### Finding the pressure that gives Cs2PbCl6 (Fm-3m) the wanted density

Calculations with VASP at the PW91 level are employed to determine the pressure at which the density of Cs2PbCl6 (Fm-3m) equals 4.085 g/cm³ within 0.060 g/cm³. Because runs can be performed only at 0, 1.5, 3 and 6 GPa, the discussion that follows is confined to these settings.

A calculation at 0 GPa provides the starting value of 3.600 g/cm³.

The result so far was too low, and since pressure raises the density, the next run used 1.5 GPa, which gave 4.086 g/cm³.

This lies within the tolerance, and the search ended there.